## Tuning the transverse strain of CuAg (R-3m) through the strain along [0001] under uniaxial stress

To find the strain along [0001] under uniaxial stress at which CuAg (R-3m) attains a transverse strain of -0.420 %, within 0.040 %, we performed a series of PBEsol calculations with GPAW 26.7.0. Since runs are possible only at -1.5, -0.75, +0.75 and +1.5 %, the answer is restricted to these values.

We began at +0.75 %, where the calculation yields -0.205 %. It is known that a crystal that is stretched in one direction usually shrinks across it. As the current result was too high, this pointed to +1.5 % as the next setting, and the run there gave -0.394 %. This is close enough to the target of -0.420 % to fall within the tolerance, which ended the search.